## Finding the biaxial strain in its plane that gives Sb2TeSe2 (single layer) a set mean nearest-neighbour distance

Task: find the biaxial strain in its plane at which Sb2TeSe2 (single layer) has a mean nearest-neighbour distance of 2.882 Å ± 0.001 Å, using LDA in VASP. No setting other than -1.6, -0.8, 0, +0.8 and +1.6 % can be run.

A first calculation at 0 % yields 2.878 Å.

The current result is too low. Because stretching a crystal usually moves its atoms apart, the step goes to +0.8 %. It gives 2.885 Å. Between the neighbouring settings 0 % and +0.8 % the result passes 2.882 Å, yet both miss the tolerance. The nearer is +0.8 % at 2.885 Å, and interpolating between them gives roughly +0.46 %.